Out of 13 films that contain indium, the goal is one with a surface energy of 0.5 J/m², within 0.1 J/m². Candidates are calculated one after another with CHGNet 0.3.0 in the chgnet package. Earlier calculations give the following mean nearest-neighbour distances for the candidates:

| candidate | crystal structure | film | mean nearest-neighbour distance (Å) |
|---|---|---|---|
| Sc4AlInN6(010) | C2/m | 14.0 Å | 2.13 |
| InP(110) | zinc blende | 8.4 Å | 2.51 |
| K2InTl(110) | F-43m | 11.6 Å | 3.21 |
| InAlN2(11-20) | R3m | 6.6 Å | 1.92 |
| AlInSbN(11-20) | P3m1 | 3.9 Å | 2.08 |
| In3AsP2(100) | Imm2 | 4.2 Å | 2.50 |
| AlIn2SbP2(010) | Imm2 | 10.7 Å | 2.50 |
| In2O3(100) | C2/m | 17.4 Å | 2.11 |
| AlGaIn2N4(11-20) | P3m1 | 5.1 Å | 1.94 |
| MnInNi2(110) | Heusler | 8.4 Å | 2.49 |
| GaInSbAs(11-20) | P3m1 | 8.7 Å | 2.55 |
| InCuO2(11-20) | R-3m | 5.0 Å | 1.90 |
| GaIn3P4(010) | Cm | 10.2 Å | 2.45 |

Looking at earlier results for films that contain indium, the ones with a larger mean nearest-neighbour distance mostly show a lower surface energy, so the mean nearest-neighbour distance serves as a guide in the choice.

First up is GaInSbAs(11-20), with a surface energy of 0.2 J/m². That is too low, so the next candidate should have a smaller mean nearest-neighbour distance: In2O3(100), with 2.11 Å. It gives 0.6 J/m². So this crystal is the one, found after two runs.